Here it is shown how the pressure can be found at which the lattice parameter a of In2SbP (R3m) equals 4.2313 Å to within 0.0090 Å. Each run is a calculation with PBEsol in CP2K. Calculations can be run only at the following settings: 0, 2, 4, 6 and 8 GPa.

The search is started at 0 GPa, where 4.4115 Å is obtained.

The result obtained so far is too high. This can be corrected by using the fact that pressure usually shortens the lattice parameters. On that basis 4 GPa is chosen, giving 4.3080 Å.

The last step went in the right direction but not far enough. The next run is therefore made further on, at 8 GPa, and gives 4.2303 Å.

This is within the tolerance, so the search is complete.

When the results of the runs are interpolated, a setting of about 7.95 GPa is found for exactly 4.2313 Å.